A search by bulk modulus among crystals that contain hafnium

The task is to find, among 10 crystals that contain hafnium, one with a bulk modulus of 77.6 GPa, within 5.0 GPa. Candidates are calculated one by one with PET-OMat-S in UPET.

We start from known values. Earlier calculations give the following mean nearest-neighbour distance for the candidates:

| candidate | structure | mean nearest-neighbour distance (Å) |
|---|---|---|
| HfPt2SnS8 | C2/m | 2.444 |
| HfNiSi2 | Pmma | 2.450 |
| Hf2CoNi2PtSi4 | Cm | 2.394 |
| Hf2Si2PI | P4mm | 2.696 |
| HfNbAl3C4 | P-6m2 | 2.085 |
| CaHfNi4Si4 | C2/m | 2.400 |
| HfTiCo2Si2 | P2_1/m | 2.418 |
| Zr3HfN4 | P4/mmm | 2.267 |
| CaHfPN | R3m | 2.450 |
| HfNiF6 | Fm-3m | 2.004 |

In crystals that contain hafnium, the bulk modulus is mostly lower where the mean nearest-neighbour distance is larger. Earlier results show this, and we use it to choose.

The search begins with HfNiSi2, whose bulk modulus is 134.6 GPa.

Too high. Next comes a crystal with a larger mean nearest-neighbour distance, Hf2Si2PI (2.696 Å). Result: 80.0 GPa.

This is the crystal that was sought.